This page follows a search among 15 crystals of four elements for a mean nearest-neighbour distance of 2.939 Å, within 0.050 Å. Each candidate gets its own PBEsol calculation in GPAW. The following table gives the mean atomic mass, known in advance, for each candidate.

| candidate | structure | mean atomic mass (u) |
|---|---|---|
| BaCaW2O8 | I-4 | 56.09 |
| Cs4SnPb3Br12 | Im-3m | 111.54 |
| Sr2ZnWO6 | Fm-3m | 52.05 |
| CsBa2AsBr2 | P-6m2 | 107.05 |
| BaCaTi2O6 | P4/mmm | 36.91 |
| Sn5Te2Se2S | Imm2 | 103.88 |
| Al4SbAs2P | I-42m | 51.31 |
| CsGeI2F | Pm | 95.67 |
| SrGaSiH | P3m1 | 46.61 |
| LaYV2O8 | I-4m2 | 38.14 |
| NaScCdHg | P4mm | 95.24 |
| TaWCN | Pmm2 | 97.70 |
| TiTaCN | Pmm2 | 63.71 |
| CoNiMo2Si2 | R-3m | 60.95 |
| SrNiTeO | Cmcm | 72.48 |

Earlier results for crystals of four elements suggest a rule of thumb. If the mean atomic mass is higher, the mean nearest-neighbour distance is mostly larger as well, and this steers the search.

First comes TaWCN, with a result of 2.201 Å. The value falls short, and CsBa2AsBr2 (mean atomic mass 107.05 u, which is higher) comes next, giving 3.379 Å. From the last two points, a straight line gave about 103.56 u for the mean atomic mass at the target. Sn5Te2Se2S, with 103.88 u, was nearest among those left and gave 2.955 Å. So this crystal is the one we look for, found after three runs.